The question here is which of 10 crystals that contain oxygen has a band gap of 1.263 eV, within 0.100 eV. We calculate the band gap for one candidate at a time, using optB88-vdW in VASP. Earlier calculations provide the mean nearest-neighbour distance of every candidate, as summarized in the following table.

| candidate | structure | mean nearest-neighbour distance (Å) |
|---|---|---|
| HgO | Pnma | 2.080 |
| MgZn3O4 | P4/mmm | 2.137 |
| Ta2O5 | I4/mmm | 1.920 |
| PbO2 | Pbcn | 2.167 |
| Sr3PbO | Pm-3m | 2.794 |
| SnO2 | rutile | 2.081 |
| GeO2 | P4_12_12 | 1.792 |
| Li2NbPO6 | R3 | 1.816 |
| AuBiO2 | P4mm | 2.318 |
| MgSb2O6 | C2/m | 1.957 |

In crystals that contain oxygen, as earlier results show, the band gap mostly decreases as the mean nearest-neighbour distance becomes larger. This served as our guide in the search. We start with Li2NbPO6, which gives 3.214 eV. To bring the value down, we take AuBiO2, which has a larger mean nearest-neighbour distance (2.318 Å). This gives 0.000 eV. A linear estimate from the last two results gives a mean nearest-neighbour distance of about 2.121 Å. The closest remaining candidate is MgZn3O4, at 2.137 Å. It gives 1.280 eV. This is the crystal we were looking for, so the search ends here.